**Selection of a crystal from crystals of space group R3m by its elastic constant C33**

We screen 14 crystals of space group R3m for an elastic constant C33 of 236 GPa, allowing 7 GPa, with sequential LDA calculations in VASP 6.6.1.

The table below gives the mean nearest-neighbour distance of every candidate from earlier calculations.

```
candidate	mean nearest-neighbour distance (Å)
ZnGeN2	1.86
GeS	2.55
Zn5TeSe4	2.43
RbKIBr	3.31
Cd2SeS	2.53
Be3CdSe3S	2.22
ScZnInO4	2.01
GeSe	2.67
CdPbTeSe	2.92
GeTe	2.83
BiSb	2.99
AlBAs2	2.17
Zn3CdSe3S	2.38
NaAlSeS	2.32
```

The choice of candidates follows a trend seen in earlier results for crystals of space group R3m. In these, a larger mean nearest-neighbour distance usually comes with a lower elastic constant C33.

We start with BiSb and obtain an elastic constant C33 of 54 GPa.

The result lies below the target, which points to AlBAs2 with its smaller mean nearest-neighbour distance of 2.17 Å. It yields 237 GPa.

This crystal fulfils the criterion, which concludes the search.